Here the goal is a volume per atom of 23.12 Å³ for Ge3SnSe2S2 (Imm2), within 0.04 Å³, and the setting to vary is pressure. All runs use PBE in CP2K. Keep in mind that calculations could only be done for 0, 0.5, 1 and 2 GPa.

Starting at 0 GPa, the result is 23.86 Å³.

The value so far is too high. Since pressure lowers the volume per atom, the next setting to try is 1 GPa, which gave 23.04 Å³.

The runs at 0 GPa and 1 GPa fall on either side of the target. Going to 0.5 GPa, between the two, gives 23.26 Å³.

The search ends without a match. Results for 0.5 GPa and 1 GPa bracket 23.12 Å³, yet both miss the tolerance. Of the two, 1 GPa is closer (23.04 Å³). A linear estimate puts the target at about 0.82 GPa.